Which of 11 crystals of three elements reaches a Debye temperature of 482 K, within 10 K? We answer this with PET-OMat-S in UPET, calculating one candidate at a time.

The following table lists the volume per atom for each candidate, taken from earlier calculations.

```json
[
  {"candidate": "VW2Si6 (Immm)", "volume per atom (Å³)": 13.4},
  {"candidate": "HfNiSn (half-Heusler)", "volume per atom (Å³)": 18.9},
  {"candidate": "NbWC (P3m1)", "volume per atom (Å³)": 13.4},
  {"candidate": "ZrHf3N4 (Cmmm)", "volume per atom (Å³)": 11.8},
  {"candidate": "AlMoN2 (P-3m1)", "volume per atom (Å³)": 9.3},
  {"candidate": "Mn3CuAg2 (P3m1)", "volume per atom (Å³)": 14.7},
  {"candidate": "Mn3Co2Ni7 (Pmmm)", "volume per atom (Å³)": 11.2},
  {"candidate": "Si5Ge6Sn (P3m1)", "volume per atom (Å³)": 23.1},
  {"candidate": "Ge4SnC (P3m1)", "volume per atom (Å³)": 21.8},
  {"candidate": "Y2GaAg (P4/mmm)", "volume per atom (Å³)": 23.6},
  {"candidate": "Li4MoO4 (I4/m)", "volume per atom (Å³)": 10.6}
]
```

This trend holds for crystals of three elements in earlier results: as the volume per atom gets larger, the Debye temperature mostly gets lower. It guides which candidate comes next.

We start with Mn3Co2Ni7, whose Debye temperature comes out as 469 K.

The result falls short of the target. We pick Li4MoO4, with a smaller volume per atom of 10.6 Å³, and obtain 488 K.

With this result inside the tolerance, the search is complete.